For Lu (hcp), the pressure is sought at which a Fermi velocity of 3.454 ×10⁵ m/s is obtained, with a tolerance of 0.007 ×10⁵ m/s. All runs were carried out with PBEsol in GPAW. The set of settings for which runs are possible is limited to 0, 0.5, 1 and 1.5 GPa.

At 0 GPa, a value of 3.316 ×10⁵ m/s is obtained. With the first run placed at the extreme setting and its value too low, all remaining candidates lay on one side. Of these, 1 GPa was calculated next and yielded 3.410 ×10⁵ m/s. Assuming a linear dependence between the last two points, the target would be reached at about 1.47 GPa. At 1.5 GPa, the nearest setting available, 3.453 ×10⁵ m/s is obtained. This result meets the target within the tolerance. The search was accordingly concluded, three runs having been made in all.